Question: which share of Ni replaced by Pt brings the maximum instantaneous d-shell moment of CoNi3 (Cu3Au type) to 1.817 μB, within 0.007 μB? We use PBEsol+DMFT calculations in w2dynamics to find out. The structures used here come from an earlier relaxation with r2SCAN, which is another method. The calculations assume a paramagnet at 600 K. Only the settings 0, 16.7, 66.7, 83.3 and 100 % can be used for the runs.

The first run is at 66.7 %. It gives 1.919 μB.

This is too high. One run does not show which way to go. So we make a second run at 83.3 %. It gives 1.937 μB.

The result moved away from the target. So we turn around and run at 0 %. The result is 1.796 μB.

A straight line through the last two runs reaches the target at about 12 %. The nearest available setting is 16.7 %. It gives 1.814 μB.

That meets the target of 1.817 μB. No more runs are needed.